We require a crystal, from 12 crystals that contain aluminium, whose minimum direct gap is 3.341 eV (tolerance 0.200 eV). Each candidate is calculated in turn with VASP at the SCAN level. For each candidate, the volume per atom from previous calculations is tabulated below.

```json
[
  {"candidate": "AlGa2In3N6", "structure": "P31m", "volume per atom (Å³)": 13.2},
  {"candidate": "LaScAl2O6", "structure": "P-3m1", "volume per atom (Å³)": 11.8},
  {"candidate": "Al2CdS4", "structure": "I-4", "volume per atom (Å³)": 22.5},
  {"candidate": "Al3P2N", "structure": "P3m1", "volume per atom (Å³)": 16.8},
  {"candidate": "AlHO2", "structure": "Pmn2_1", "volume per atom (Å³)": 7.0},
  {"candidate": "AlSb", "structure": "wurtzite", "volume per atom (Å³)": 29.4},
  {"candidate": "AlN", "structure": "NiAs type", "volume per atom (Å³)": 8.4},
  {"candidate": "AlBP2", "structure": "R3m", "volume per atom (Å³)": 15.9},
  {"candidate": "Al2GaAs3", "structure": "I-4m2", "volume per atom (Å³)": 22.8},
  {"candidate": "AlBPN", "structure": "P3m1", "volume per atom (Å³)": 11.4},
  {"candidate": "InAlN2", "structure": "P-6m2", "volume per atom (Å³)": 12.6},
  {"candidate": "InAlSb2", "structure": "R3m", "volume per atom (Å³)": 31.9}
]
```

For crystals that contain aluminium, previous results indicate that the minimum direct gap is mostly smaller where the volume per atom is larger. The choice of the next candidate follows this trend.

First candidate: AlHO2, giving a minimum direct gap of 6.974 eV. Being too high, this points towards a larger volume per atom. The candidate Al2CdS4, with a volume per atom of 22.5 Å³, gives 3.453 eV. This is the crystal sought, and the search ends after two runs.